We want to find, among 12 crystals that contain antimony, a crystal whose shear modulus is 33.7 GPa, allowing 0.6 GPa. The shear modulus is calculated for one candidate after another with PET-OMat-S in UPET.

Earlier calculations give the volume per atom of each candidate, as listed below.

| candidate | volume per atom (Å³) |
|---|---|
| AlGa2In3Sb6 (P3m1) | 33.313 |
| AlIn5SbAs4P (Pm) | 29.028 |
| Mg2Cu2SnSb (Pmn2_1) | 20.116 |
| Al2Ga2InSb5 (Cm) | 31.317 |
| InNi2Sb (Pmn2_1) | 16.959 |
| In2Co3Pd3Sb2 (Pmm2) | 17.632 |
| Al2SbP (P-4m2) | 25.189 |
| V2MnCoSb2 (R3m) | 16.494 |
| Al4Sb2AsP (P1) | 25.922 |
| In3SbP2 (Pm) | 29.541 |
| Al5GaSb2As4 (Cm) | 25.614 |
| MgAgSb (P4/nmm) | 22.833 |

Earlier results for crystals that contain antimony show that those with a larger volume per atom mostly have a lower shear modulus, and this guides the choice. The first candidate is Al2SbP, and its shear modulus comes out as 35.1 GPa. The result exceeds the target. Next comes Al4Sb2AsP, with a larger volume per atom of 25.922 Å³, and it gives 34.2 GPa. The search is complete after two runs, since this crystal meets the requirement.